**Finding the pressure that gives Si7Sn3C2 (P3m1) a target volume per atom**

The volume per atom of Si7Sn3C2 (P3m1) depends on the pressure, and PBEsol runs in VASP 6.6.1 are used to find where it reaches 20.742 Å³, within 0.100 Å³. Calculations can be performed at 0, 2, 4, 6 and 8 GPa only.

The initial run is made at 0 GPa and gives 20.939 Å³. The result is too high, and because pressure lowers the volume per atom, the search moves to 2 GPa. This run gives 20.408 Å³. Between 0 GPa and 2 GPa the result passes the target of 20.742 Å³, but both values stay outside the tolerance and no further setting is available. The best result is 20.939 Å³, at 0 GPa. A straight line through the two results reaches the target at about 0.7 GPa.